The search described below seeks the pressure at which GaSbTe2Se (R3m) has a lattice parameter c of 28.1343 Å, within 0.0800 Å, with every run done with rev-vdW-DF2 in VASP 6.6.1. Runs are available at 0, 1, 2 and 4 GPa and at no other settings, which means the setting in question can only be one of these.

The search begins at 0 GPa, where the result is 29.1310 Å.

It is known that pressure usually shortens the lattice parameters. With the current value too high, this pointed the search toward 1 GPa, and the run there gave 28.6564 Å.

A straight line through the last two runs reaches the target at about 2.1 GPa, so the nearest available setting, 2 GPa, is taken next and gives 28.3415 Å.

The result moved toward the target without reaching it, so the search goes on to 4 GPa, where the value is 27.9176 Å.

Here the search stops short of success: the target 28.1343 Å lies between the results for 2 GPa and 4 GPa, with no setting in between, and neither result is within the tolerance. The closer one is 2 GPa, at 28.3415 Å, and linear interpolation suggests about 3.0 GPa.

The following table gathers these runs, ordered as they were performed.

```
pressure (GPa)    c (Å)
0               29.1310
1               28.6564
2               28.3415
4               27.9176
```